Which of 8 crystals that contain beryllium has a minimum direct gap of 2.73 eV, within 0.30 eV? The minimum direct gap is calculated with PBE in Quantum ESPRESSO for one candidate at a time. Before these calculations, the structures were relaxed with another method, PBEsol. Each candidate's mean atomic mass is known beforehand and appears in the table below.

```
candidate   structure  mean atomic mass (u)
ZnBe3O4         I-42m                    20
BeCdTeSe         P3m1                    82
Be4TeO7         F-43m                    23
BeF2           rutile                    16
BeCd2Se3         P3m1                    78
Zn3Be2SeS4        R3m                    42
BeF2           P3_121                    16
K4BeP2           R-3m                    32
```

Among crystals that contain beryllium, a higher mean atomic mass has mostly gone with a smaller minimum direct gap in earlier results, and this guides the search.

Calculated first, BeF2 (rutile) gives 9.14 eV.

Too high a result calls for a higher mean atomic mass, and BeCd2Se3, with 78 u, gives 1.01 eV.

That is too low, so a crystal with a lower mean atomic mass comes next: Zn3Be2SeS4, whose mean atomic mass is 42 u. It gives 2.83 eV.

The crystal thus meets the target within the tolerance, and the search ended.